Calculations with PBEsol in Quantum ESPRESSO 7.5 tell us at which strain along [0001] under uniaxial stress the mean nearest-neighbour distance of Sc2AlInN4 (R-3m) equals 2.1794 Å within 0.0008 Å. The available runs use -2, -1, 0, +1 and +2 %, and nothing lies in between.

A first run at +1 % returns 2.1917 Å. So far the value is too high. We know that stretching a crystal usually moves its atoms apart. This points to 0 % as the next setting, and it yields 2.1876 Å. A straight line through the last two runs reaches the target at about -2.0 %. The nearest available setting is -2 %, and it gives 2.1800 Å. That is close enough to the target of 2.1794 Å, and the search ends here.